# Finding a given formation energy among crystals that contain gallium

Which of 12 crystals that contain gallium has a formation energy of -0.543 eV/atom, within 0.040 eV/atom? I calculated the formation energy for one candidate at a time, using PBEsol in VASP.

The volume per atom for each candidate, from earlier calculations:

| candidate | volume per atom (Å³) |
|---|---|
| GaIn5As5P (P3m1) | 26.858 |
| Sc2GaInS6 (Cm) | 21.099 |
| GaInTe5 (I-4) | 31.683 |
| ScAlGaInN4 (Pm) | 12.835 |
| Ga3In2P5 (R3m) | 22.171 |
| Al2Ga3Bi2P3 (R3m) | 24.464 |
| ScHfGaAu (F-43m) | 18.600 |
| Al3GaP2N2 (P3m1) | 15.184 |
| GaFeO3 (cubic perovskite) | 9.967 |
| Ga6InSb5P2 (R3m) | 26.879 |
| Sc3Ga2InN6 (C2/m) | 10.854 |
| Na3Al3Ga2N6 (P-6) | 12.177 |

In earlier results for crystals that contain gallium, the formation energy was mostly higher where the volume per atom was larger. I took this as the guide for the search.

1. For Ga6InSb5P2, the first candidate, the result is -0.113 eV/atom.
2. That is too high, so the next candidate has a smaller volume per atom: ScHfGaAu, at 18.600 Å³. It gives -0.531 eV/atom.

That meets the target of -0.543 eV/atom, and the search stops after two runs.